## Lattice parameter c of Ga2Tl2Te3Se (Pma2) as a function of share of Te replaced by S

The aim is to find the share of Te replaced by S at which the lattice parameter c of Ga2Tl2Te3Se (Pma2) reaches 7.98 Å, within 0.02 Å. This is determined with PBEsol calculations in GPAW 26.7.0. Runs are available at 0, 33.3, 66.7, 83.3 and 100 % and at no intermediate or further settings.

The run at 0 % is the first and gives 8.25 Å.

With the first run at the edge of the range giving too high a value, the search could only move in one direction. 33.3 % was therefore used next and gave 8.17 Å.

Since the value moved toward the target but did not reach it, the next run is at 66.7 %, further in the same direction. It gives 7.99 Å.

This is within the tolerance, so the search ends after three runs.